Which of 11 films with (110) faces has a surface energy of 0.33 J/m², within 0.05 J/m²? We calculate the surface energy with PET-MAD-S 1.6+D3(BJ) in UPET, one candidate at a time. Earlier calculations give the mean nearest-neighbour distance of each candidate, as the following table lists.

```
candidate     crystal structure    film  mean nearest-neighbour distance (Å)
AlAgTe2(110)              I-42d   6.6 Å                                 2.61
GaCuS2(110)               I-42d   5.7 Å                                 2.22
SrO(110)              rock salt   5.4 Å                                 2.50
CuI(110)            zinc blende  10.6 Å                                 2.55
GaAs(110)           zinc blende   4.0 Å                                 2.40
NbP(110)                 I4_1md   7.0 Å                                 2.45
BeS(110)            zinc blende  20.7 Å                                 2.08
GaP(110)            zinc blende   3.8 Å                                 2.29
BaO2(110)                I4/mmm  10.7 Å                                 1.87
LiI(110)              rock salt   6.3 Å                                 2.88
CsKF2(110)               P4/mmm  11.4 Å                                 2.72
```

The choice follows a trend from earlier results for films with (110) faces: those with a larger mean nearest-neighbour distance mostly have a lower surface energy. We begin with NbP(110) and obtain 2.63 J/m². Since the value is too high, we choose LiI(110), with a larger mean nearest-neighbour distance of 2.88 Å. The calculation gives 0.36 J/m². With this result, the search has found the crystal it needs.